For LuSc3Al2Ga2O12 (R3), the strain along [0001] under uniaxial stress is varied until the band gap equals 4.11 eV within 0.01 eV. Each run uses PBE in the unnamed plane-wave code. Only the settings -1.2, 0, +1.2 and +2.4 % are accessible to the calculations.

Starting point: 0 %, with a result of 4.31 eV.

Since the value is too high and its dependence on the setting is not yet known, a second run is made at +2.4 %. It gives 4.11 eV. With this result inside the tolerance of the target, the search is complete.